### Progress on finding the biaxial strain in the (0001) plane that gives ZrHfSeS3 (P3m1) the wanted maximum zone-centre phonon frequency without LO shift

The question for this part of the work was at what biaxial strain in the (0001) plane the maximum zone-centre phonon frequency without LO shift of ZrHfSeS3 (P3m1) comes to 323.2 cm⁻¹, within 1.0 cm⁻¹. We answered it with MACE-MPA-0+D3(BJ) calculations in MACE 0.3.16. Only the settings 0, +1.2, +2.4 and +3.6 % were available for runs, and no values between them have been computed.

Our starting point was +3.6 %, where the calculation gave 301.1 cm⁻¹.

Since the first result was too low and had come from a setting at the edge of the range, every remaining candidate lay on a single side of it. The search moved to +1.2 %, and this run gave 315.9 cm⁻¹.

Drawing a straight line through the two most recent results puts the target near 0.0 %. We therefore chose 0 %, which is as close as the settings allow, and found 323.2 cm⁻¹.

That is close enough to the target of 323.2 cm⁻¹, and no further runs were needed.